**Electron affinity of Mg2Si (antifluorite) and the thickness of a film with (111) faces required for a given value**

This entry determines, by calculations with PBEsol in VASP 6.6.1, the thickness of a film with (111) faces that brings the electron affinity of Mg2Si (antifluorite) to 2.89 eV within 0.01 eV. The settings open to calculation are restricted to 7.3, 11, 14.6 and 18.3 Å.

The search begins at 18.3 Å, which gives 2.99 eV. At the extreme setting used first, the value was too high. This leaves only the settings on one side to be tried. The run at 14.6 Å gives 2.95 eV. The last step went the right way but not far enough, so the next run is at 11 Å, further on. It gives 2.89 eV. The result meets the target within the tolerance, and the search stops here, after three runs.